A search of crystals that contain hafnium for a specified elastic constant C13

We sought, among 11 crystals that contain hafnium, a crystal with an elastic constant C13 of 80.7 GPa to within 5.0 GPa. Candidates were calculated one after another with PET-OMAD-S using UPET. As a starting point, the table below lists the formation energy of each candidate as obtained in earlier calculations.

| candidate | formation energy (eV/atom) |
|---|---|
| HfSiGe4N8 (R3m) | -0.484 |
| Hf3Pt4 (I4/mmm) | -0.951 |
| Hf2TiMoN4 (R3m) | -1.509 |
| Hf3Be (P6_3/mmc) | 0.110 |
| Hf3Si5C8 (P-4) | -0.048 |
| LuMg6Hf (P-6m2) | 0.081 |
| HfTiTaN3 (P-3m1) | -1.664 |
| LiHfGa (P-6m2) | -0.221 |
| HfTaC2 (P4/nmm) | -0.879 |
| HfTiC (R3m) | -0.685 |
| Hf4Ta5NbSi6 (P3) | -0.687 |

Earlier results for crystals that contain hafnium show that those with a higher formation energy mostly have a lower elastic constant C13. This trend was used to guide the choice among the candidates.

The calculation for HfTaC2, taken first, gives 94.9 GPa.

Since the result is too high, Hf4Ta5NbSi6, whose formation energy is higher at -0.687 eV/atom, was calculated next, giving 79.6 GPa.

Thus Hf4Ta5NbSi6, with a result of 79.6 GPa, fulfils the target of 80.7 GPa.